**Finding the strain along [001] under uniaxial stress at which SiGeO4 (Cmmm) reaches a chosen minimum optical phonon frequency**

Suppose we need SiGeO4 (Cmmm) with a minimum optical phonon frequency of 188.08 cm⁻¹, within 0.60 cm⁻¹. Which strain along [001] under uniaxial stress achieves this? Calculations with PBEsol in Quantum ESPRESSO will tell. Calculations are available only at the following settings: -1.2, 0, +1.2 and +2.4 %.

At 0 %, the first result is 181.27 cm⁻¹. Because the result is too low and one run gives no direction, we add a run at −1.2 %, which yields 176.94 cm⁻¹.

A straight line through the last two runs reaches the target at about +1.9 %. The nearest available setting is +2.4 %, which gives 188.05 cm⁻¹. Here the result meets the target within the tolerance, and the search is complete after three runs.